# A search of crystals of space group Pm-3 for a given Debye temperature

The target is a Debye temperature of 360.7 K, within 4.0 K. The candidates are 10 crystals of space group Pm-3. They are calculated one after the other with SevenNet-0 in SevenNet. Earlier calculations give the mean nearest-neighbour distance for each candidate. The values are listed below.

| candidate | mean nearest-neighbour distance (Å) |
|---|---|
| V6SnSb | 2.489 |
| AlPtMo6 | 2.560 |
| Nb6AlIn | 2.637 |
| V6GeSn | 2.398 |
| Nb6GaPt | 2.673 |
| Nb6CoRh | 2.608 |
| Nb6GaPb | 2.647 |
| Nb6BiSb | 2.703 |
| V6AlSn | 2.423 |
| V6SiSn | 2.364 |

For crystals of space group Pm-3, mean nearest-neighbour distance and Debye temperature mostly move in opposite directions in earlier results. A larger mean nearest-neighbour distance thus points to a lower Debye temperature. This rule is limited to crystals of space group Pm-3. We start with Nb6BiSb, which gives 290.2 K. Since the result is too low, the next choice is V6SnSb, with a smaller mean nearest-neighbour distance of 2.489 Å. The calculation gives 337.7 K. The last two results, joined by a straight line, suggest a mean nearest-neighbour distance of about 2.385 Å. Next is V6GeSn, whose mean nearest-neighbour distance of 2.398 Å comes nearest. It gives 358.5 K. This crystal is the one we were looking for. The search ends after three runs.